The search seeks, among 9 crystals that contain tellurium, one with a formation energy of -1.37 eV/atom to within 0.05 eV/atom, calculating each candidate in turn with PBEsol in VASP. The mean atomic mass of each candidate is already known:

| candidate | mean atomic mass (u) |
|---|---|
| Ge2Sn2TeSe3 (P4/mmm) | 93.4 |
| ZnCdTe2 (R-3m) | 108.2 |
| LaTiTeO2 (P4/mmm) | 69.3 |
| NiAg2GeTe4 (I-42m) | 107.2 |
| Al4Te2SeS (Cm) | 59.3 |
| NaLiCu2Te2 (P-3m1) | 68.7 |
| GeTe2O6 (P2_1/c) | 47.1 |
| Ga2Cu2Te3S (Pc) | 85.2 |
| Ti2TeS3 (R-3m) | 53.3 |

Among crystals that contain tellurium, a higher mean atomic mass has mostly gone with a higher formation energy in earlier results. The choice of candidates follows this rule.

The first candidate, NiAg2GeTe4, gives a formation energy of 0.14 eV/atom.

Too high, so the search turns to a lower mean atomic mass, choosing Ti2TeS3 (53.3 u), which gives -1.16 eV/atom.

To lower the result, GeTe2O6, with a lower mean atomic mass of 47.1 u, is calculated next: -1.34 eV/atom.

This crystal is therefore the one sought, and the search ends.